Finding the pressure at which AlRu2Mo (Heusler) reaches a given lattice parameter a

Search for the pressure that brings the lattice parameter a of AlRu2Mo (Heusler) to 6.0660 Å, within 0.0040 Å, using revPBE calculations in GPAW 26.7.0. The available settings are 0, 3, 6 and 9 GPa. No runs are possible between or beyond them.

Starting at 0 GPa gives 6.1378 Å. As the value is too high and pressure usually shortens the lattice parameters, the search moves to 3 GPa. This gives 6.1124 Å. Drawing a straight line through the last two points puts the target near 8.5 GPa. The closest setting on offer is 9 GPa. Result: 6.0655 Å. Inside the tolerance, so search finished. Total: three runs.